This memo sets out a search among 9 crystals that contain titanium for a maximum zone-centre phonon frequency without LO shift of 232.8 cm⁻¹ within 20.0 cm⁻¹, calculating one candidate at a time with SevenNet-0 in SevenNet 0.13.0.

Previous calculations provide the mean nearest-neighbour distance for each candidate, as follows.

```
candidate            structure  mean nearest-neighbour distance (Å)
ScTi6Sn6                P6/mmm                                 2.90
CaLaTiAlO6               F-43m                                 2.06
Ti2Al5CoCuIr                Pm                                 2.53
Sr2ZrTiO6                Fm-3m                                 2.16
Ti3Al8W                   Amm2                                 2.71
SrTiCuO4                  I4mm                                 2.02
Ti2NiSe2S2                C2/m                                 2.44
TiTaW2                    Cmm2                                 2.71
PbTiO3        cubic perovskite                                 2.15
```

The selection draws on earlier results for crystals that contain titanium, in which a larger mean nearest-neighbour distance has mostly been accompanied by a lower maximum zone-centre phonon frequency without LO shift.

We began with Ti2Al5CoCuIr, which gives 368.0 cm⁻¹.

Being too high, this points towards a larger mean nearest-neighbour distance. The candidate Ti3Al8W, with a mean nearest-neighbour distance of 2.71 Å, gives 284.5 cm⁻¹.

The straight line through the two latest results meets the target at a mean nearest-neighbour distance of about 2.82 Å. Among the remaining crystals ScTi6Sn6, with 2.90 Å, is closest, and its result is 216.5 cm⁻¹.

That identifies the crystal sought. The search is complete after three runs.